Calculations with MACE-MPA-0 in MACE are used to find which of 10 crystals that contain barium has a mean nearest-neighbour distance of 2.216 Å. Candidates are taken one by one, and a deviation of up to 0.020 Å is accepted.

The candidates and their known mean atomic masses are as follows.

```
candidate             mean atomic mass (u)
Ba2Ti2Te3Se3 (P-6m2)                  99.0
BaCaTi2O6 (I-42m)                     36.9
Ba2CaHf3O9 (Cmmm)                     66.3
BaCuGe3 (Fmm2)                        83.8
Ba2SrZr3O9 (Pmm2)                     52.0
BaCaYSbO6 (F-43m)                     48.4
BaCu2PbO4 (Amm2)                      67.0
BaSc2SnO6 (P4/mmm)                    44.2
Ba2NbFeO6 (P4/mmm)                    51.9
BaCaNb2O6 (Pmm2)                      45.9
```

In crystals that contain barium, as earlier results show, the mean nearest-neighbour distance mostly rises with the mean atomic mass: a higher mean atomic mass goes with a larger mean nearest-neighbour distance. This guides the search. The first calculation, for BaCaNb2O6, gives 2.162 Å. Since the value is too low, BaCaYSbO6 is chosen next for its higher mean atomic mass, 48.4 u. It gives 2.216 Å. That settles it: this is the crystal that was looked for.